Among 11 crystals of space group R3m that contain nitrogen, which one has a density of 6.4 g/cm³? The tolerance is 0.2 g/cm³. Candidates are calculated one after another with r2SCAN+rVV10 in VASP 6.6.1. The table below lists the mean atomic mass of each candidate, which is already known.

```
candidate   mean atomic mass (u)
Zr3N2                         60
ZnSnN2                        53
Ga3In2As4N                    75
In2B3PN4                      35
AlBN2                         16
GaAuIN                       102
Mo3N2                         63
In2B3As4N                     58
YScN2                         40
ScAlN2                        25
ScBN2                         21
```

For crystals of space group R3m that contain nitrogen, earlier results link the mean atomic mass and the density. Where the mean atomic mass is higher, the density is mostly higher. This guides the selection.

The first candidate is YScN2. Its density comes out as 4.1 g/cm³. The result falls short of the target. So we choose Mo3N2, whose mean atomic mass is higher at 63 u. Its result is 9.4 g/cm³. A straight line through the last two results puts the target at a mean atomic mass of about 50 u. Of the crystals left, ZnSnN2 comes nearest with 53 u, and it gives 6.5 g/cm³. This crystal meets the requirement. The search ends after three runs.